Finding a chosen defect formation energy among zinc vacancies

Using SevenNet 0.13.0 with SevenNet-0, the defect formation energy is calculated for one of 10 zinc vacancies after another, until one comes within 0.2 eV of 3.4 eV.

Here are the candidates together with their outward shift of the neighbours, as found in earlier calculations.

```
candidate,crystal structure,defect,mean outward shift of neighbours (Å)
Zn2SeS,R3m,"Zn vacancy (next to 3 S and 1 Se), cell of 27 atoms",-0.004
Zn6CdO7,C2/m,"Zn vacancy (site 2 of 3), cell of 41 atoms",0.173
Mg4ZnO5,R-3m,"Zn vacancy, cell of 39 atoms",0.082
MgZn2O3,I-4m2,"Zn vacancy, cell of 29 atoms",0.287
Mg2ZnCuO4,P-6m2,"Zn vacancy, cell of 31 atoms",0.136
Zn2Al3GaO8,Cm,"Zn vacancy (site 2 of 2), cell of 27 atoms",0.116
Zn,hcp,"Zn vacancy, cell of 35 atoms",-0.074
ZnGa2O4,spinel,"Zn vacancy, cell of 27 atoms",0.092
ZnTe,wurtzite,"Zn vacancy, +1% biaxial strain in the (0001) plane, cell of 35 atoms",-0.175
MgZnSe2,P3m1,"Zn vacancy, cell of 35 atoms",0.007
```

Among zinc vacancies, a larger outward shift of the neighbours has mostly gone with a higher defect formation energy in earlier results. That is a useful guide for picking the next candidate. The first crystal calculated is the Zn vacancy in Mg2ZnCuO4. Its defect formation energy is 2.8 eV. The value falls short, so the search turns to the Zn vacancy in Zn6CdO7, whose outward shift of the neighbours is larger at 0.173 Å. Its result is 3.0 eV. From a straight line through the last two points, the target corresponds to an outward shift of the neighbours of roughly 0.247 Å. Among the remaining crystals, the Zn vacancy in MgZn2O3 with 0.287 Å comes closest. It gives 5.6 eV. Here the search comes to an end. Going by the rule that guided it and the results in hand, the crystal being sought would have an outward shift of the neighbours between 0.173 Å and 0.287 Å. None of the candidates still untried falls there. For reference, the closest result was 3.0 eV, obtained for the Zn vacancy in Zn6CdO7.